# The density of Ge (R-3) as a function of share of Ge replaced by Si

The question here concerns Ge (R-3): for what share of Ge replaced by Si is its density equal to 6.11 g/cm³, within 0.10 g/cm³? I address it with LDA, as implemented in CP2K. The available data are limited to the settings 0, 12.5, 50, 87.5 and 100 %.

At 87.5 %, the starting point, the result is 3.15 g/cm³. This is too low. Since one run does not tell me in which direction to move, I made a second run at 50 %, which gives 4.51 g/cm³.

The direction was right, the distance too small. Going on to 12.5 %, I find 5.72 g/cm³. The straight line through the previous two results meets the target near 0 %. I chose 0 % as the closest setting and obtained 6.09 g/cm³. That is close enough to 6.11 g/cm³, and the search is complete.